Matching a desired transverse speed of sound within crystals that contain zinc

A transverse speed of sound of 1.05 km/s, within 0.10 km/s, was sought among 12 crystals that contain zinc by calculating one candidate at a time with PET-OMat-S in UPET 0.3.1. Each candidate's mean atomic mass, known beforehand, is shown below.

```
candidate        structure  mean atomic mass (u)
Zn2HgTe2Se            P3m1                 110.9
Zn2AuPtGe2             R3m                 111.3
Zn3SiGe2C3S3          P31c                  41.8
ZnPbS2              P4/mmm                  84.2
ZnCuP         half-Heusler                  53.3
ZnCd2Te2Se            Imm2                 104.1
Mn2Zn4FePt            Pmmm                  77.8
MgZnGeSnN4              P1                  42.1
ZnCuSeS               P3m1                  60.0
Zn4Ni3Cu            I4/mmm                  62.6
ZrVZn                 Imma                  69.2
ZnAlAsS                R3m                  49.8
```

For crystals that contain zinc, earlier results indicate that the transverse speed of sound is mostly lower where the mean atomic mass is higher. This was taken into account when the candidates were chosen.

A value of 2.40 km/s was obtained for the first candidate, Mn2Zn4FePt. This result is too high, so a candidate with a higher mean atomic mass was taken next: Zn2HgTe2Se, with a mean atomic mass of 110.9 u. It gave 1.27 km/s. Too high a result led to the choice of a crystal with a higher mean atomic mass, namely Zn2AuPtGe2 (111.3 u), which yielded 1.10 km/s. The result matches the target of 1.05 km/s, and the search among the crystals was ended.